At what biaxial strain in the (0001) plane does the minimum direct gap of Al2GaInO6 (R3) reach 2.570 eV within 0.020 eV? Runs with PBE+D3 in SIESTA settle this. Calculations are available only at 0, +1, +2 and +3 %, so the answer must be chosen from these settings.

Starting at +1 % gives 2.686 eV. This is too high, and one run does not show which way to go, so a second run follows at +3 %. It gives 2.378 eV. The last two points, joined by a straight line, meet the target at roughly +1.8 %. The closest available setting is +2 %, with a result of 2.567 eV. With this result inside the tolerance, the search stops.